Goal of this workflow: a maximum zone-centre phonon frequency without LO shift of 544.5 cm⁻¹ (within 1.0 cm⁻¹) for LuSc2N3 (Immm), reached by adjusting the strain along [001] under uniaxial stress. Each run is a MACE-MPA-0 calculation in MACE. The set of settings that can be run is fixed to 0, +0.8, +1.6 and +2.4 %.

Our first setting is +2.4 %, which gives 529.8 cm⁻¹. With the first run at the end of the range already too low, every remaining candidate lies on one side. The workflow picks +0.8 % and obtains 544.6 cm⁻¹. That is close enough to 544.5 cm⁻¹, and the search ends after two runs.